Crystals that contain gallium: selection by Debye temperature

Among 14 crystals that contain gallium, one is sought whose Debye temperature lies within 20.00 K of 306.29 K. The Debye temperature is obtained candidate by candidate from MACE-MPA-0 calculations in MACE. For all candidates the mean atomic mass is available in advance:

| candidate | mean atomic mass (u) |
|---|---|
| ScAl4Ga2InO12 (P1) | 30 |
| Zn2GaAgTe4 (I-42m) | 102 |
| GaBO3 (R-3c) | 26 |
| Sc4Ga2Ge3O15 (Cc) | 32 |
| Al2GaIn3Sb3As3 (Pmm2) | 88 |
| AlGa4N5 (I-4) | 38 |
| ScAlGaN3 (Imm2) | 31 |
| Al3GaIn4O12 (R3) | 40 |
| AlGaPN (R3m) | 35 |
| GaInAs2 (P4/mmm) | 84 |
| Ga2CoIr (P4/mmm) | 98 |
| Ga2Ni3Sn2 (Cm) | 79 |
| AlGaAu (half-Heusler) | 98 |
| Al2GaIn3Sb6 (P-4m2) | 100 |

Earlier results for crystals that contain gallium show that those with a higher mean atomic mass mostly have a lower Debye temperature. This guides the choice of candidate. For Sc4Ga2Ge3O15, the first candidate, the Debye temperature comes out at 530.95 K. The result exceeds the target. The next candidate is therefore Ga2Ni3Sn2, whose mean atomic mass is higher at 79 u, and it yields 287.17 K. This crystal meets the target within the tolerance and is the one sought, found after two runs.